Finding the share of Cl replaced by Br that gives KLaCl4 (R-3m) a chosen volume per atom

The goal is the share of Cl replaced by Br at which KLaCl4 (R-3m) has a volume per atom of 30.928 Å³, to within 0.300 Å³. Each run uses PET-MAD-S 1.6+D3(BJ) in UPET. The available settings are 0, 25, 50, 75 and 100 %. No others can be computed.

The first setting tried is 75 %. It yields 33.358 Å³. That is too high. One run does not show which way to go, so we try 100 %. This gives 34.580 Å³. By a linear estimate, the target lies at about 25 %. The closest available setting is 25 %, and it gives 31.027 Å³. That is within the tolerance, so no further run is needed. Total: three runs.